The question here is simple: which share of Si replaced by C gives Si (diamond) a density of 3.34 g/cm³, to within 0.03 g/cm³? We answer it step by step with PBEsol calculations in GPAW. You cannot pick any setting you like, though. A run can be carried out at 0, 37.5, 62.5, 75 and 100 % only.

A first run at 100 % returns 3.56 g/cm³. Our first run sat at one end of the range of settings, and the value it gave was too high. The only way forward is towards the other end, so we try 75 % next and obtain 3.35 g/cm³. At 75 % the result is 3.35 g/cm³, which meets the target of 3.34 g/cm³. It took two runs.